**Results of the ionisation energy search over sheets that contain hafnium**

To find which of 12 sheets that contain hafnium reaches an ionisation energy of 5.453 eV (within 0.040 eV), I calculated candidates one after the other using PBE+D3(BJ) in VASP 6.6.1. Earlier calculations already give the band gap of every candidate, listed below.

```
candidate	form	band gap (eV)
ZrHfSe4	4 layers	0.24
HfS2	3 layers	1.09
ZrHfSn2S8	2 layers	1.24
Hf3TiS8	3 layers	0.59
HfSe2	parallel, Se over a deeper Se	0.43
ZrHf2Ti2S10	single layer	0.59
ZrHfSe2S2	3 layers	0.50
Hf2SnSe3S3	2 layers	0.34
ZrHfO4	single layer	4.47
ZrHfTiSe6	single layer	0.00
ZrHfN2Cl2	3 layers	1.96
ZrHfS4	4 layers	0.95
```

For sheets that contain hafnium, previous results suggest that the band gap and the ionisation energy mostly rise together. Candidates with a larger band gap should therefore have a higher ionisation energy, and I chose on that basis. I started with ZrHfS4, which gave 6.303 eV. The value was above the target. Going to a smaller band gap meant ZrHfTiSe6, at 0.00 eV, which gave 5.262 eV. A linear estimate from the last two results gives a band gap of about 0.17 eV. The nearest candidate still left was ZrHfSe4 (0.24 eV), which gave 5.444 eV. That puts it within the tolerance, so I stopped the search with this crystal.